## Searching crystals that contain chlorine for one with a wanted density

To find, among 9 crystals that contain chlorine, the one with a density of 3.799 g/cm³, within 0.080 g/cm³, I calculated the candidates one by one using RPBE in VASP.

I started from the known mean atomic mass of each candidate, listed in the table below.

```
candidate         structure  mean atomic mass (u)
CaCl2                rutile                  37.0
CsPbCl3    cubic perovskite                  89.3
AlCl              rock salt                  31.2
LiCl              rock salt                  21.2
NaCl              CsCl type                  29.2
CuCl               wurtzite                  49.5
SrCl2              fluorite                  52.8
NaCl              rock salt                  29.2
Fe3Cl                 Fm-3m                  50.7
```

Earlier results for crystals that contain chlorine show that those with a higher mean atomic mass mostly have a higher density, and I used this to guide the choice.

The first candidate was NaCl (rock salt), with a density of 1.944 g/cm³.

The value fell short, so I went on to Fe3Cl, whose mean atomic mass of 50.7 u is higher. It came out at 6.058 g/cm³.

A linear estimate from the last two results gives a mean atomic mass of roughly 38.9 u, so I took CaCl2, the nearest of those left at 37.0 u, and got 1.984 g/cm³.

The last two results, joined by a straight line, point to a mean atomic mass of about 43.1 u. Among the remaining crystals CuCl is closest, with 49.5 u, and it gave 3.852 g/cm³.

This is therefore the crystal the search was meant to find, reached after four runs.